Adjusting the density of Si2GeC (Pmn2_1) by biaxial strain in the (001) plane

The question for Si2GeC (Pmn2_1) is at which biaxial strain in the (001) plane its density reaches 3.88 g/cm³, within 0.01 g/cm³. We answer it with PBEsol calculations in GPAW 26.7.0. Runs exist for -0.75, 0, +0.75 and +1.5 % and for no other settings, so the question has to be answered on this grid.

Our first run is at 0 %. It gives 3.97 g/cm³. Our current result is too high. We know from physics that stretching a crystal usually lowers its density. This points to +1.5 % as the next setting, and the calculation gives 3.88 g/cm³. This result is close enough to the target of 3.88 g/cm³, and the search stops after two runs.